Locating the biaxial strain in the (001) plane at which SnO2 (C2) attains a prescribed density

For SnO2 (C2), the aim is to find the biaxial strain in the (001) plane at which the density comes to 3.05 g/cm³ within 0.01 g/cm³. Calculations with PBEsol, carried out in VASP 6.6.1, settle the matter. Runs are possible at no settings other than -2, -1, 0, +1 and +2 %, so the question can be answered only to within the spacing of this set.

The search opens with a run at 0 %, which gives 3.10 g/cm³. It is known that stretching a crystal usually lowers its density. With the current value too high, this fixes the side on which the search must continue, and the run with +2 % returned 3.05 g/cm³. The result falls within the tolerance of the target, and the search is complete after two runs.